**Which thickness of a film with (10-10) faces gives Li2ZrF6 (P-31m) the wanted mean nearest-neighbour distance**

At what thickness of a film with (10-10) faces does the mean nearest-neighbour distance of Li2ZrF6 (P-31m) come to 1.961 Å within 0.002 Å? I determined this with PET-MAD-S 1.6+D3(BJ) calculations in UPET 0.3.1. The available runs cover 4.3, 8.6, 12.9 and 17.2 Å and nothing in between.

At 4.3 Å the result is 1.926 Å. My first run used a setting at one end of the available range, and the value came out too low. That left only the settings on one side. I ran 12.9 Å next, and it gave 1.953 Å. Right direction, but not far enough. At 17.2 Å the result is 1.962 Å. That is close enough, so no further runs were needed.